I searched for the strain along [001] under uniaxial stress at which the density of Zr2Hf4NbN7 (C2/m) is 10.84 g/cm³, give or take 0.01 g/cm³, using MACE-MPA-0 in MACE 0.3.16. Runs are possible at -1.5, 0, +1.5 and +3 % and at no setting in between.

The run at 0 % came first, with 10.95 g/cm³.

With the current value too high, and given that stretching a crystal usually lowers its density, the sensible next step was +3 %. It produced 10.84 g/cm³. Since that falls inside the tolerance, no further runs were needed. In total it took two runs.